For MgCdHF3 (Cmcm), the pressure is sought at which the mean nearest-neighbour distance equals 1.8977 Å, within 0.0040 Å. Calculations with PET-OMat-S, carried out in UPET, provide the answer. Calculations can be performed only at the following settings: 0, 3, 6, 9 and 12 GPa.

The initial run is made at 0 GPa. It gives 1.9252 Å. The next run uses 6 GPa and gives 1.8870 Å. This setting was chosen because the value so far was too high, and pressure usually brings the atoms closer together. A linear estimate from the last two results places the target near 4.3 GPa. The run is therefore made at 3 GPa, the closest setting available, and yields 1.9050 Å. Between the adjacent settings 3 GPa and 6 GPa the result passes the target of 1.8977 Å, yet neither falls within the tolerance. Interpolating linearly gives about 4.2 GPa as the point where the target would be reached. Of the two, 3 GPa comes closest, at 1.9050 Å.